Among 14 crystals of space group Pmmm, one with a shear modulus of 103.8 GPa, within 3.0 GPa, is sought. Calculations use PET-OMat-S in UPET, one candidate per run. For each candidate, volume per atom is already available from earlier calculations:

| candidate | volume per atom (Å³) |
|---|---|
| Al4NiPt2Ru | 13.70 |
| CrFePt2 | 13.38 |
| MnFe3Ni2Pt2 | 12.82 |
| Ti4Al7Pt | 15.77 |
| Mn3In2Re3C2 | 13.58 |
| Ti2V2Si3Ge | 14.21 |
| AlCuAgPt | 14.75 |
| MnFeNi5Pt | 11.88 |
| CoNiPdPt | 13.30 |
| Zn2NiPt | 13.39 |
| MnFe2Ni5Pt4 | 12.93 |
| Y3Sc4AlN8 | 12.45 |
| Sn2Pb2TeS3 | 28.23 |
| TaMnB4 | 8.60 |

Guide for crystals of space group Pmmm: a larger volume per atom mostly means a lower shear modulus, according to earlier results.

The search starts with Mn3In2Re3C2, which gives 81.5 GPa. To raise the value, a crystal with a smaller volume per atom is taken: MnFeNi5Pt, at 11.88 Å³. Its result is 91.5 GPa. A straight line through the last two results places the target at a volume per atom of about 9.79 Å³. Of the remaining candidates, TaMnB4 is nearest, at 8.60 Å³, and gives 148.6 GPa. Search closed without a match. The results so far and the search rule place the wanted crystal at a volume per atom between 8.60 Å³ and 11.88 Å³. None of the untried candidates falls in that interval. Closest result: MnFeNi5Pt, at 91.5 GPa.